Screening crystals that contain manganese for a chosen maximum zone-centre phonon frequency without LO shift

Among 11 crystals that contain manganese, we are looking for one with a maximum zone-centre phonon frequency without LO shift of 321.08 cm⁻¹, within 20.00 cm⁻¹. We compute the maximum zone-centre phonon frequency without LO shift for one crystal after another, using SevenNet-l3i5 in SevenNet. We start from what earlier calculations tell us about the volume per atom of each candidate:

```
candidate,structure,volume per atom (Å³)
Mn3Ni3AsP2,P-6,11.93
Mn2CoPd,P4/mmm,13.50
MnAg3,Cu3Au type,17.28
KMnI3,P6_3/mmc,39.59
MnFeSb2O6,R3,13.22
MnFe2Ni9,P-3m1,11.08
MnCo4Ni3,P-4m2,11.09
Mn2HgIr4Ge,R-3m,14.80
MnFe2Pd5Pt4,Pmmm,14.91
Mn3In2Re3C2,P4mm,13.57
MnPtGe,P6_3/mmc,15.28
```

Earlier results give a useful rule for crystals that contain manganese: where the volume per atom is larger, the maximum zone-centre phonon frequency without LO shift is mostly lower. We let this guide the choice.

The first candidate is MnFe2Pd5Pt4, which gives 230.42 cm⁻¹. With the value below the target, Mn3Ni3AsP2 is tried next for its smaller volume per atom of 11.93 Å³. The result is 397.48 cm⁻¹. If we draw a straight line through the last two points, the target sits near a volume per atom of 13.29 Å³. The nearest remaining candidate is MnFeSb2O6, at 13.22 Å³, which gives 586.18 cm⁻¹. With MnFeSb2O6 we actually got further from the target, which the rule of thumb didn't predict. Clearly the volume per atom doesn't decide everything. Since the result was above the target, I moved to Mn2HgIr4Ge, with a larger volume per atom of 14.80 Å³, and got 314.75 cm⁻¹. This is the crystal we were looking for, so the search ends here.